# Search over pressure for a target density in BaAl4 (I4/mmm)

Task: find the pressure at which the density of BaAl4 (I4/mmm) reaches 3.56 g/cm³, within 0.01 g/cm³. Calculations use r2SCAN in GPAW 26.7.0. The search is confined to 0, 1, 2 and 4 GPa, since runs are possible at these settings only.

At 0 GPa, the first calculation yields 3.44 g/cm³. Status: the value is too low. It is known that pressure raises the density. Setting 1 GPa lies on the side this indicates, and its result is 3.50 g/cm³. A straight line through the two latest points meets the target near 2.0 GPa, so 2 GPa is chosen. Result: 3.56 g/cm³. The search ends here, since the result is close enough to the target. Total: three runs.